This report tracks a search for the biaxial strain in the (001) plane that brings the volume per atom of NbO2 (C2/m) to 13.79 Å³ within 0.03 Å³, using WC in SIESTA 5.4.2. Only the settings 0, +0.75, +1.5 and +2.25 % are available for runs.

Run 1 at 0 % gives 13.41 Å³. So far the result is too low, and stretching a crystal usually gives it more volume. The search therefore moves to +0.75 %, giving 13.54 Å³. A linear estimate from the last two runs puts the target near +2.19 %. We run at +2.25 %, the closest available setting, and get 13.84 Å³. The target is bracketed by +0.75 % and +2.25 %. At +1.5 %, between them, the result is 13.69 Å³. No setting meets the target. +1.5 % and +2.25 % are neighbours and bracket 13.79 Å³, yet both miss the tolerance. Closest: +2.25 %, at 13.84 Å³. Linear interpolation places the target near +2.00 %.